### Searching crystals of space group P31m for a given longitudinal speed of sound

Among 17 crystals of space group P31m, which one has a longitudinal speed of sound of 3.9 km/s, within 0.2 km/s? I find out with GFN1-xTB calculations in tblite 0.8.0, one crystal at a time. From earlier calculations I already know the volume per atom of every candidate:

| candidate | volume per atom (Å³) |
|---|---|
| Al3Ga2InP6 | 22.4 |
| Si6GeSn5 | 26.3 |
| Ga5InAs3P3 | 23.4 |
| Cu6BrCl5 | 21.4 |
| Al5GaP6 | 21.6 |
| B6P5N | 10.8 |
| B6As5N | 11.7 |
| AlGa2In3P6 | 23.9 |
| In6As3P2N | 25.2 |
| In6P5N | 24.9 |
| Al5GaAs3P3 | 21.7 |
| B6As2PN3 | 9.5 |
| SiGe6Sn5 | 27.2 |
| Al6As3P2N | 19.6 |
| In6SbAs2P3 | 28.1 |
| TaSi5C6 | 11.8 |
| AlGa2In3As3P3 | 24.1 |

Among crystals of space group P31m, earlier results show that a larger volume per atom mostly comes with a lower longitudinal speed of sound. So I use the volume per atom to decide which candidate to try.

My first calculation is for Ga5InAs3P3, which gives 4.9 km/s. I need a lower value, so I go to a crystal with a larger volume per atom. For Si6GeSn5, with 26.3 Å³, I get 4.9 km/s. This is too high, so I take a crystal with a larger volume per atom next: In6SbAs2P3, whose volume per atom is 28.1 Å³. It gives 4.0 km/s. So this crystal is the one I wanted, and I stop here.